Finding the biaxial strain in the (110) plane that gives TiO2 (I4_1/amd) a chosen volume per atom

The question is which biaxial strain in the (110) plane gives TiO2 (I4_1/amd) a volume per atom of 11.51 Å³, with a tolerance of 0.02 Å³. Runs with Buckingham in LAMMPS settle it. Our calculations admit no settings other than 0, +1.5, +3 and +4.5 %.

At 0 %, the starting point, the calculation yields 11.34 Å³.

So far the value is too low. Given that stretching a crystal usually gives it more volume, the search turns to +3 %, where the calculation yields 11.66 Å³.

The last two runs, joined by a straight line, point to roughly +1.6 %. We choose +1.5 %, the nearest available setting, and find 11.50 Å³.

This lies within the tolerance, and the search ends after three runs.